### Finding the strain along [100] under uniaxial stress for a target density in CuAuSn8 (C222)

The question is at which strain along [100] under uniaxial stress the density of CuAuSn8 (C222) reaches 8.322 g/cm³, within 0.004 g/cm³. Calculations with PBEsol in VASP answer it. We can run calculations at the following settings only: -2, -1, 0, +1 and +2 %.

The search starts at 0 %. The result is 8.342 g/cm³. The last value was too high. It is known that stretching a crystal usually lowers its density. We therefore try +1 %. With this setting the result is 8.320 g/cm³. This is within the tolerance of the target. The search stops here.